**Matching a target mean nearest-neighbour distance among crystals that contain phosphorus**

Among 10 crystals that contain phosphorus, we look for a crystal whose mean nearest-neighbour distance equals 2.982 Å within 0.020 Å. Each candidate is calculated in turn with PET-OMAD-S in UPET.

For every candidate, the mean atomic mass is already known and appears in the following table.

```json
[
  {"candidate": "KSnP (P6_3/mmc)", "mean atomic mass (u)": 63},
  {"candidate": "Sr4P2O (I4/mmm)", "mean atomic mass (u)": 61},
  {"candidate": "LaZnPO (P4/nmm)", "mean atomic mass (u)": 63},
  {"candidate": "Al5AsP4 (I-4)", "mean atomic mass (u)": 33},
  {"candidate": "Al2InBP4 (Pmm2)", "mean atomic mass (u)": 38},
  {"candidate": "Ga2AsP (P-4m2)", "mean atomic mass (u)": 61},
  {"candidate": "AlIn2P3 (I-4m2)", "mean atomic mass (u)": 58},
  {"candidate": "Al4SbAs2P (Pm)", "mean atomic mass (u)": 51},
  {"candidate": "ZrMoP2 (P-6m2)", "mean atomic mass (u)": 62},
  {"candidate": "In2B3P5 (Imm2)", "mean atomic mass (u)": 42}
]
```

The choice follows a trend from earlier results for crystals that contain phosphorus: those with a higher mean atomic mass mostly show a larger mean nearest-neighbour distance.

The first candidate, AlIn2P3, gives 2.461 Å. Being below the target, this points to a crystal with a higher mean atomic mass, and KSnP, at 63 u, yields 2.982 Å. With this result, the search finds the crystal that matches the target of 2.982 Å.